# Biaxial strain in the (0001) plane as a control parameter for the mean nearest-neighbour distance of Ti3Al (P6_3/mmc)

For Ti3Al (P6_3/mmc), the biaxial strain in the (0001) plane required to bring the mean nearest-neighbour distance to 2.8187 Å, within 0.0020 Å, was established by a series of MACE-MPA-0 calculations with MACE. The search is limited to the values -2.25, -1.5, -0.75 and 0 %, at which calculations can be performed.

The search was started at -1.5 %, where 2.8062 Å was found. The value obtained so far was too low. Since stretching a crystal usually moves its atoms apart, the search moved to 0 %, which gave 2.8293 Å. From a straight line through the two most recent points, the target is expected at about -0.69 %. The run at -0.75 %, the nearest available setting, yielded 2.8198 Å. The deviation from the target of 2.8187 Å is smaller than the tolerance, and the search was stopped at this point.

All runs described above are listed in the following table in the order in which they were performed.

```
strain (%)  mean nearest-neighbour distance (Å)
-1.5                                     2.8062
0                                        2.8293
-0.75                                    2.8198
```